Candidates among crystals that contain antimony for a required effective electron mass

The question is which of 13 crystals that contain antimony has an effective electron mass of 0.255 mₑ, within 0.010 mₑ. Candidates were calculated one after another with LDA using SIESTA. The geometries were taken from an earlier relaxation with PBEsol. The following table gives the minimum direct gap of the candidates, taken from earlier calculations.

| candidate | structure | minimum direct gap (eV) |
|---|---|---|
| Ga6SbAsP4 | Pm | 0.40 |
| Al4GaSb5 | R3m | 0.60 |
| ScSbSe3 | Cc | 0.93 |
| Ga5SbP4 | I-4m2 | 0.72 |
| Ca2MgSb2H4O10 | P-1 | 2.76 |
| Al3InSb4 | P-4m2 | 0.90 |
| K2TaSbO6 | P4/mmm | 1.14 |
| Rb2AgSb | Cmcm | 1.17 |
| GaSbSe3 | Cc | 0.85 |
| AlSb | wurtzite | 0.99 |
| Al4SbAsP2 | Pmm2 | 0.63 |
| Al2InSbAs2 | I-4m2 | 0.64 |
| Al2In3SbP4 | Cm | 0.76 |

The selection was guided by earlier results for crystals that contain antimony, in which a larger minimum direct gap is mostly accompanied by a larger effective electron mass.

1. The calculation for Al2In3SbP4, taken first, gave 0.090 mₑ.
2. This result is too low, so a candidate with a larger minimum direct gap was taken next: Rb2AgSb, with a minimum direct gap of 1.17 eV. It gave 0.249 mₑ.

The search was accordingly concluded, this crystal being the one that was looked for.